### CeO2 (fluorite) with the biaxial strain in the (001) plane varied to match a required strain normal to the plane

For CeO2 (fluorite), the question was which biaxial strain in the (001) plane would bring the strain normal to the plane to -0.6 %, within 0.1 %. Runs with PBEsol in VASP 6.6.1 were made to settle it. Runs could be carried out only at -1, -0.5, +0.5 and +1 %, so the search was restricted to these settings.

The search started with a run at -0.5 %, which gave 0.3 %. Given a value that was too high, and given that a crystal that is stretched in a plane usually gets thinner across it, the search moved to +1 %. The calculation returned -0.6 %. This was within the tolerance of the target, and the search ended after two runs.